On finding a specified maximum zone-centre phonon frequency without LO shift among crystals that contain lead

Among 11 crystals that contain lead, we seek a crystal whose maximum zone-centre phonon frequency without LO shift equals 205 cm⁻¹ to within 20 cm⁻¹. Candidates are calculated one after the other with MACE-MPA-0, using MACE.

Earlier calculations provide the volume per atom for all candidates. These values are collected below.

```
candidate	structure	volume per atom (Å³)
Li8SnPbO8	Amm2	11.3
NiWPb2O6	I4/m	13.1
Li9Pb4	P6_3/mmc	20.5
CdRh2Pb3	Fmm2	22.0
Pb3SeS2	Immm	28.3
Ge3Sn4Pb	Pm	31.3
CaZr2PbO6	P4/mmm	14.6
LaNbPb2O6	P4/mmm	16.4
Si2Ge3PbN8	Pm	12.8
Sr2ZrPbO6	Pmm2	15.5
MgSnPbS3	P3m1	23.4
```

The selection relies on a trend found earlier for crystals that contain lead: a larger volume per atom mostly accompanies a lower maximum zone-centre phonon frequency without LO shift.

The first calculation, for MgSnPbS3, yields a maximum zone-centre phonon frequency without LO shift of 285 cm⁻¹.

The value lies above the target. Choosing a larger volume per atom, the next candidate is Pb3SeS2 at 28.3 Å³, giving 194 cm⁻¹.

The crystal sought has thereby been found, after two runs in total.